The target is a minimum direct gap of 1.900 eV for Sc2GaN3 (P-3m1), with a tolerance of 0.010 eV. We vary the biaxial strain in the (0001) plane and calculate each setting with PBEsol in ABINIT. The crystal structures had been relaxed with PBE before these calculations. The choice is limited to -2.25, -1.5, -0.75 and 0 %. Runs at other settings are not possible.

A first run at 0 % yields 1.967 eV.

Because the first run already sat at the end of the range and came out too high, every remaining setting lies on one side of it. We therefore continued with -0.75 % and obtained 1.906 eV.

With this result inside the tolerance, the search is complete. It took two runs in total.